### Selecting among crystals of space group Cmmm by net spin moment per atom

This section looks for one among 13 crystals of space group Cmmm with a net spin moment per atom of 0.33 μB, within 0.04 μB. Candidates are calculated one at a time with PBEsol in Quantum ESPRESSO.

Earlier calculations give the density of states near the Fermi level for every candidate. They are listed below.

| candidate | DOS within 0.2 eV of the Fermi level (states/eV per atom) |
|---|---|
| MnCrO4 | 0.355 |
| MnCuF4 | 0.447 |
| FePt3 | 0.969 |
| MnWMoB2 | 0.499 |
| Fe4Co2NiPt | 1.003 |
| Mn3Zn4Pt | 0.650 |
| Mn3Zn4Ni | 0.687 |
| MoPbS4 | 0.543 |
| VSeO | 0.470 |
| CoPd | 0.964 |
| ZrV3N4 | 0.692 |
| Mn4AlGaB4 | 0.563 |
| CrPbO4 | 0.419 |

Earlier work on crystals of space group Cmmm gives a rule. A higher density of states near the Fermi level mostly means a larger net spin moment per atom. The search follows this rule.

1. The first calculation is for MnCuF4. Its net spin moment per atom is 0.67 μB.
2. The value is too high. So the search moves to a lower density of states near the Fermi level. The next candidate is MnCrO4 (0.355 states/eV per atom), which gives 0.15 μB.
3. On a straight line through the last two points, the target lies at a density of states near the Fermi level of about 0.387 states/eV per atom. CrPbO4, with 0.419 states/eV per atom, is nearest among those left. Its result is 0.33 μB.

This crystal is the one sought. The search took three runs.